**Searching crystals that contain germanium for a target minimum direct gap**

Among 10 crystals that contain germanium, which one has a minimum direct gap of 1.577 eV, within 0.070 eV? We calculate the minimum direct gap one candidate at a time with PBE0@PBE in GPAW 26.7.0. Before any of this, the structures had been relaxed with a different method, r2SCAN+rVV10.

Here is the mean atomic mass for each candidate, known before we start:

```
candidate    structure  mean atomic mass (u)
Ge5Sn3Se4S4         Pm                    73
GeSnPb2F8         P4mm                    63
Ge7SnSe8            Cm                    79
GeBi2Sb2Te7       P3m1                   136
GeH              P-3m1                    37
GeSn2Se3S3          Cm                    71
GeBi2Sb2S7        P3m1                    80
Ge4TeSe2S           Pm                    76
ZnGeO2            P4mm                    43
Ge2Sn2Te3Se         Pm                   106
```

Among earlier results for crystals that contain germanium, those with a higher mean atomic mass mostly have a smaller minimum direct gap, so that is what guides the choice here. Our first pick is Ge7SnSe8. It comes out at 2.070 eV. We're above the target, so we pick GeBi2Sb2S7, whose mean atomic mass of 80 u is higher. That gives 1.559 eV. So this is the crystal we were looking for.